The task is to find, among 14 gadolinium-doped crystals, one whose change in volume per atom equals 1.184 % within 0.200 %. Calculations with PBEsol in the unnamed plane-wave code are done one candidate at a time.

We begin with known results. Earlier calculations provide the distance to the site's neighbours of each candidate, as listed below.

| candidate | crystal structure | defect | mean distance to neighbours (Å) |
|---|---|---|---|
| PbTe | rock salt | Gd-doped, cell of 32 atoms | 3.1395 |
| BaTiO3 | Amm2 | Gd-doped, cell of 40 atoms | 2.1967 |
| Ta | bcc | Gd-doped, cell of 32 atoms | 2.9210 |
| HfN | rock salt | Gd-doped, cell of 32 atoms | 2.3363 |
| HfO2 | P4_2/nmc | Gd-doped, cell of 24 atoms | 2.2899 |
| WSi2 | I4/mmm | Gd-doped, cell of 27 atoms | 2.7168 |
| SrTiO3 | I4/mcm | Gd-doped, cell of 40 atoms | 2.1513 |
| LiNbO3 | R3c | Gd-doped, cell of 40 atoms | 2.1912 |
| Rh | fcc | Gd-doped, cell of 27 atoms | 2.7301 |
| W | bcc | Gd-doped, cell of 32 atoms | 2.7972 |
| TiN | rock salt | Gd-doped, cell of 32 atoms | 2.2399 |
| CaF2 | fluorite | Gd-doped, cell of 24 atoms | 2.3787 |
| MoN | P6_3/mmc | Gd-doped, cell of 32 atoms | 2.3121 |
| Bi2SeO2 | I4/mmm | Gd-doped, cell of 25 atoms | 2.2953 |

For gadolinium-doped crystals, earlier results indicate that the distance to the site's neighbours and the change in volume per atom tend to move in opposite directions. This informs which candidate to try. A first calculation, for Gd-doped CaF2, gives a change in volume per atom of 2.782 %. The result lies above the target. We therefore turn to a crystal with a larger distance to the site's neighbours: Gd-doped WSi2, at 2.7168 Å. Its value is 3.787 %. The result for Gd-doped WSi2 moved away from the target, against the rule of thumb. The distance to the site's neighbours is not all that counts. The search continues. As the result exceeds the target, the next candidate has a larger distance to the site's neighbours. This is Gd-doped PbTe, at 3.1395 Å, which gives −0.258 %. The last two results define a straight line. It reaches the target at a distance to the site's neighbours of about 2.9888 Å. Among those left, Gd-doped Ta is closest, at 2.9210 Å, and gives 1.166 %. This crystal meets the requirement, and the search ends.